At what biaxial strain in the (111) plane is the volume per atom of CsCdF3 (cubic perovskite) equal to 19.35 Å³, within 0.03 Å³? We settle this with PBE calculations in VASP. Calculations can be done at 0, +1, +2 and +3 % and at no other settings.

We start at 0 % and get 18.98 Å³.

So far the result is too low. We know that stretching a crystal usually gives it more volume. That points us to +1 %, and this run gives 19.18 Å³.

From a linear estimate, the target should lie near +1.9 %. The closest setting available is +2 %, giving 19.37 Å³.

That meets the target, so we stop after three runs.